### Finding the biaxial strain in the (001) plane that gives In4SbAsP2 (P-4m2) the wanted density

At which biaxial strain in the (001) plane does the density of In4SbAsP2 (P-4m2) reach 5.106 g/cm³, within 0.007 g/cm³? We answer this with calculations using PBE+D3(BJ) in CP2K. One practical point before we go on: calculations can be done only at -1.5, -0.75, 0, +0.75 and +1.5 %.

For a start, we try 0 %, which gives 5.174 g/cm³.

So far the value is too high. Here some physics helps: stretching a crystal usually lowers its density. Following that, we try +1.5 % and get 5.110 g/cm³.

That meets the target: at +1.5 %, the value is 5.110 g/cm³. We needed two runs to get here.